Goal: find the share of P replaced by N at which the mean nearest-neighbour distance of Ga5AsP4 (Cm) reaches 2.38 Å, within 0.02 Å. Calculated with PET-MAD-S 1.6 in UPET 0.3.1. Settings are limited to 0, 25, 50, 75 and 100 %. Other values cannot be run.

Initial setting 25 %. Got 2.21 Å. Too low. Probe at 50 % to find the direction. It gives 2.09 Å. Wrong way. Tried the other side, at 0 %: 2.37 Å. This is within the tolerance of the target. The search ends.